# Finding the biaxial strain in the (0001) plane that gives WP (WC type) a chosen Fermi velocity

The question: at which biaxial strain in the (0001) plane does the Fermi velocity of WP (WC type) reach 7.52 ×10⁵ m/s, within 0.08 ×10⁵ m/s? Calculations with PBE in FLEUR answer it. The geometries come from an earlier relaxation with PBEsol. Runs are available only at -3, -1.5, 0, +1.5 and +3 %.

The search starts at 0 %, which gives 6.86 ×10⁵ m/s. This value is too low. One run does not show which way to go. So a second run is made at +3 %, and it gives 5.89 ×10⁵ m/s. A linear estimate from the last two runs points to about -2.0 %. The closest setting we can use is -1.5 %. The result there is 7.26 ×10⁵ m/s. Draw a straight line through the last two results. It meets the target near -2.4 %. We run the nearest setting, -3 %, and get 7.56 ×10⁵ m/s. This falls within the tolerance. No further runs are needed.